We search 9 crystals of two elements for one with a density of 7.88 g/cm³, allowing 0.20 g/cm³ either way. Each candidate is calculated on its own, with r2SCAN in the unnamed code. For every candidate, the mean atomic mass is known in advance:

| candidate | structure | mean atomic mass (u) |
|---|---|---|
| As3S | Cu3Au type | 64.2 |
| HfSn3 | Cu3Au type | 133.7 |
| SrTe | rock salt | 107.6 |
| TiCo2 | cubic Laves | 55.2 |
| Co2Si | Pnma | 48.7 |
| MgS3 | Pmm2 | 30.1 |
| PtS | NiAs type | 113.6 |
| Ti2H | Pn-3m | 32.2 |
| LiPb | CsCl type | 107.1 |

We can use a trend seen in earlier results for crystals of two elements. Those with a higher mean atomic mass mostly have a higher density, which tells us where to look.

The first candidate is TiCo2, which gives 7.19 g/cm³. We are below the target, which points to a higher mean atomic mass. The next candidate is As3S, with a mean atomic mass of 64.2 u, and it gives 5.80 g/cm³. Here the rule of thumb fails, since As3S gives a value further from the target. The mean atomic mass is not all that matters, so we keep searching. We are below the target, which points to a higher mean atomic mass. The next candidate is LiPb, with a mean atomic mass of 107.1 u, and it gives 8.00 g/cm³. So this is the crystal we were looking for, and the search stops here after three runs.